### Adjusting the lattice parameter a of Ti2TaNbN4 (P2/m) by pressure

For Ti2TaNbN4 (P2/m), the task is to locate the pressure that gives a lattice parameter a of 5.278 Å, with a tolerance of 0.003 Å. The runs are done with PBE in GPAW. The calculations can only be run at the following settings: 0, 4, 8 and 12 GPa.

The first run, at 0 GPa, gives 5.300 Å.

Our current result is too high. We know from physics that pressure usually shortens the lattice parameters. This points to 8 GPa as the next setting, and the calculation gives 5.254 Å.

A linear estimate based on the last two runs places the target at roughly 3.8 GPa. At 4 GPa, the closest setting we can use, the result is 5.277 Å.

With this value inside the tolerance, the search is complete after three runs.

The table below lists every run described above, in the order in which it was made.

| pressure (GPa) | a (Å) |
|---|---|
| 0 | 5.300 |
| 8 | 5.254 |
| 4 | 5.277 |